The question for Pt (fcc) is this: at which share of Pt replaced by Au does its mean nearest-neighbour distance come to 2.8138 Å, within 0.0050 Å? Calculations with SevenNet-0 in SevenNet will tell us. We should keep in mind that runs are possible only at 0, 25, 50 and 75 %.

Starting at 50 %, we obtain 2.8652 Å.

Since the result is too high and one point does not reveal the direction, we try 75 % next and obtain 2.9088 Å.

A straight line through the last two runs reaches the target at about 21 %. The nearest available setting is 25 %, which gives 2.8435 Å.

A linear estimate from the last two runs places the target near 2 %. The nearest setting we can use is 0 %, and there the calculation gives 2.8136 Å.

The result therefore lies close enough to the target of 2.8138 Å, and we stop after four runs.

The following table brings together the runs from the preceding discussion, arranged in the order in which they were done.

| share replaced (%) | mean nearest-neighbour distance (Å) |
|---|---|
| 50 | 2.8652 |
| 75 | 2.9088 |
| 25 | 2.8435 |
| 0 | 2.8136 |